We seek, among 12 crystals of two elements, a crystal with a density of 7.52 g/cm³ to within 0.30 g/cm³. Each candidate is calculated in turn with optB88-vdW, using VASP. The candidates are listed below together with their mean atomic mass, which is known already.

| candidate | mean atomic mass (u) |
|---|---|
| WMo (CsCl type) | 139.9 |
| AlAg (CsCl type) | 67.4 |
| PdPt2 (I4/mmm) | 165.5 |
| TiFe (CsCl type) | 51.9 |
| Al2Au (antifluorite) | 83.6 |
| PtGe (wurtzite) | 133.9 |
| YSn3 (Cu3Au type) | 111.3 |
| FeGe (P2_13) | 64.2 |
| CdTe (rock salt) | 120.0 |
| Sb2Te3 (R-3m) | 125.3 |
| TiNi (Pmma) | 53.3 |
| Cu2O (Pn-3m) | 47.7 |

Earlier results for crystals of two elements show that those with a higher mean atomic mass mostly have a higher density as well, and this guides the choice among the candidates.

For the first candidate, AlAg, the density is found to be 6.59 g/cm³. This is too low, so a crystal with a higher mean atomic mass comes next: Al2Au, whose mean atomic mass is 83.6 u. It gives 7.51 g/cm³. This meets the target 7.52 g/cm³ within the tolerance, and the search among the crystals concludes after two runs.